The question here is at which pressure the mean nearest-neighbour distance of HfPbSO2 (P4/mmm) reaches 2.345 Å, to within 0.004 Å. We answer it with PBE calculations in Quantum ESPRESSO. Keep in mind that the search is limited to the settings 0, 5, 10 and 15 GPa, because runs can only be carried out at these.

We begin at 10 GPa and obtain 2.293 Å. The result so far is too low. Since pressure usually brings the atoms closer together, the next setting should lie on the side that corrects this, so we ran 0 GPa, which gave 2.346 Å. This result meets the target within the tolerance, so we stopped the search at this point. For exactly 2.345 Å, interpolation between the runs points to roughly 0.19 GPa.